Screening of crystals of space group P3m1 for a target effective electron mass

The task was to find which of 12 crystals of space group P3m1 has an effective electron mass of 0.49 mₑ, within 0.03 mₑ. The effective electron mass was calculated for one candidate at a time with PBEsol in VASP 6.6.1. Values of minimum direct gap for all candidates, taken from previous calculations, were as follows.

```
candidate	minimum direct gap (eV)
YAl2GaN4	2.26
Y4AlInN6	1.44
Ca2AsI	2.06
MgZn7O8	0.86
Be3HgTe2S2	0.60
YScAl2In2N6	1.88
CsTiTlCl6	2.18
YScO3	4.03
MgZn3S4	2.26
Cs3BiSbBr9	2.09
Mg4TeSe2S	1.37
ZnBeCdSe3	1.07
```

The candidates were ordered using a trend found in earlier results for crystals of space group P3m1: those with a larger minimum direct gap mostly had a larger effective electron mass.

Run one was done for MgZn7O8 and gave 0.16 mₑ. With the result too low, the search moved to a larger minimum direct gap: Y4AlInN6 (1.44 eV), which gave 0.29 mₑ. The value was below the target. YScAl2In2N6 followed, with a larger minimum direct gap of 1.88 eV, and yielded 0.51 mₑ. This crystal satisfied the criterion, and the search was closed.